**Search over biaxial strain in the (001) plane for a chosen density of Zr5Hf2CN6 (Cm)**

Goal: a density of 9.415 g/cm³ for Zr5Hf2CN6 (Cm), within 0.030 g/cm³, by adjusting the biaxial strain in the (001) plane. All runs use PBEsol in VASP. Only the following settings can be used for a run: -2.4, -1.2, 0, +1.2 and +2.4 %.

At 0 %, the first calculation yields 9.129 g/cm³.

So far the result has been too low. Stretching a crystal usually lowers its density, which is why I chose -2.4 % for the next run. The result was 9.416 g/cm³.

With that, the target is met and no further runs are needed.

Between the runs, the value would pass exactly 9.415 g/cm³ near -2.39 %.